## Pressure as a means of fixing the density of Ga2Cd2O5 (P-3m1)

This experiment determines, with rev-vdW-DF2 in Quantum ESPRESSO 7.5, the pressure at which Ga2Cd2O5 (P-3m1) has a density within 0.020 g/cm³ of 6.927 g/cm³. The available settings are limited to 0, 2, 4 and 6 GPa, and each run uses one of these.

At 4 GPa the first result is 7.252 g/cm³. The current result is too high. It is known that pressure raises the density, so the search moves to 0 GPa, where the value is 6.936 g/cm³. This is within the tolerance, and the search ends.